The band gap of Ge2Sn2Se3S (Pm) should come to 1.42 eV, within 0.01 eV. I search over the pressure, with PBEsol0 in VASP. All structures had been relaxed with rev-vdW-DF2 first. I can only run the calculation at 0, 1, 2, 3 and 4 GPa.

I start at 0 GPa. It gives 1.59 eV.
Since the first run sat at an extreme setting and gave too high a value, only one direction is left to search. The next run used 2 GPa. It gave 1.45 eV.
Right direction, but not far enough. I go on to 3 GPa. It gives 1.40 eV.
Neither 2 GPa nor 3 GPa is within the tolerance, although the target falls between their results. Closest: 3 GPa, giving 1.40 eV. Linear interpolation puts 1.42 eV at about 2.6 GPa.